Which of 14 crystals that contain gallium has a minimum direct gap of 4.04 eV, within 0.10 eV? To answer this, the minimum direct gap is calculated for one candidate at a time with LAK in VASP. Structural relaxation preceded the calculations and was carried out with PBE.

The table below gives the mean atomic mass of each candidate, which is available in advance.

```
candidate    structure  mean atomic mass (u)
GaIn4As3P2         R3m                 81.57
Al2Ga3N5         I-4m2                 33.32
Al2Ga2As3P         R3m                 56.14
CaGaGeH           P3m1                 45.86
Sc2GaInN4          R3m                 41.31
Ga2O3             Ia-3                 37.49
Y2Sc2GaN5          R3m                 40.75
Ga4SbAs2P        P-42m                 72.68
GaInP2          Pmc2_1                 61.62
Ga2Se3              Cc                 75.27
AlGaO3            C2/m                 28.94
GaInAs2         Pmc2_1                 83.60
Al5Ga2As5P2        R3m                 50.78
Ga4In2As3P3       P3m1                 68.85
```

Earlier results for crystals that contain gallium show that those with a higher mean atomic mass mostly have a smaller minimum direct gap, and this guides the choice.

Calculation begins with Sc2GaInN4, which gives 1.85 eV. Too low a result leads to AlGaO3, a candidate with a lower mean atomic mass (28.94 u). The calculation gives 4.00 eV. Since its value falls within the tolerance, this crystal is the one sought.